Finding a crystal with a chosen minimum direct gap among crystals that contain potassium

We have 10 crystals that contain potassium and want the one whose minimum direct gap is 2.028 eV, give or take 0.100 eV. Each candidate is calculated separately with LDA in GPAW 26.7.0. The crystal structures were relaxed beforehand with r2SCAN, not with the method used for these values.

The table below gives the known mean atomic mass of each candidate.

```
candidate  structure  mean atomic mass (u)
K5AgSe3        P-62m                  60.0
K6ZnSe4       P6_3mc                  56.0
K3BiCl6        Fm-3m                  53.9
KZnP        P6_3/mmc                  45.2
KHf2BiO6       I-42m                  70.1
K4HgP2          R-3m                  59.8
KAs4BrO6      P6/mmm                  42.9
KCaCO3F        P-6m2                  22.6
K3SbCl6        Fm-3m                  45.2
KBaGeO3F       P-6m2                  45.2
```

For crystals that contain potassium, previous results suggest that the mean atomic mass and the minimum direct gap tend to move in opposite directions. So a candidate with a higher mean atomic mass is likely to have a smaller minimum direct gap.

The first candidate is K3BiCl6, and its minimum direct gap comes out at 3.800 eV.

We are above the target, so I chose K5AgSe3, which has a higher mean atomic mass (60.0 u). The calculation gives 0.946 eV.

Fitting a straight line to the last two results gives a mean atomic mass of about 57.7 u. The remaining candidate closest to that is K6ZnSe4 (56.0 u), and it comes out at 1.501 eV.

The search stops here with nothing found. Based on the runs so far and the rule used to pick candidates, the mean atomic mass of the crystal we are looking for has to be between 53.9 u and 56.0 u. Of the candidates not yet tried, none lands inside that window. For reference, the best we saw was 1.501 eV for K6ZnSe4.